## Which of the crystals that contain germanium has the wanted effective hole mass

The question was which of these 9 crystals that contain germanium has an effective hole mass of 3.10 mₑ, give or take 0.08 mₑ. I ran the candidates one by one with AM05 in Quantum ESPRESSO 7.5.

These are the band gaps from earlier calculations, one per candidate.

```
candidate         structure  band gap (eV)
GeSiC2                P-4m2           1.38
CsGeBr3    cubic perovskite           0.48
BaGeO3                 Amm2           1.11
CsGeCl3    cubic perovskite           0.77
Sc2HfGeO7                Cm           4.42
CsGeI3     cubic perovskite           0.40
Si5GeN8               F-43m           3.39
Mg2GeO4              spinel           3.18
HfGeO4              P-42_1m           2.50
```

Earlier results help here. For crystals that contain germanium, those with a larger band gap mostly show a larger effective hole mass. So the band gap guides the search.

The first run was for HfGeO4. It gave an effective hole mass of 1.94 mₑ.

Too low. Next was Sc2HfGeO7, with a larger band gap of 4.42 eV. The result was 3.15 mₑ.

This one fits, so I stopped here.